CoSe (NiAs type): setting the Fermi velocity by adjusting the pressure

To find the pressure at which CoSe (NiAs type) has a Fermi velocity of 3.652 ×10⁵ m/s (within 0.005 ×10⁵ m/s), I did a series of PBEsol runs with Elk. Bear in mind that the only settings available for runs are 0, 1.5, 3 and 6 GPa.

I started at 0 GPa, which gave 3.563 ×10⁵ m/s. The first run used a setting at one end of the range, and its result was too low. That leaves only the settings on one side, so I tried 1.5 GPa next, which gave 3.586 ×10⁵ m/s. Drawing a straight line through the last two results gives about 5.8 GPa for the target. The closest setting I could use was 6 GPa, and there the result was 3.655 ×10⁵ m/s. That falls within the tolerance, so no further runs were needed.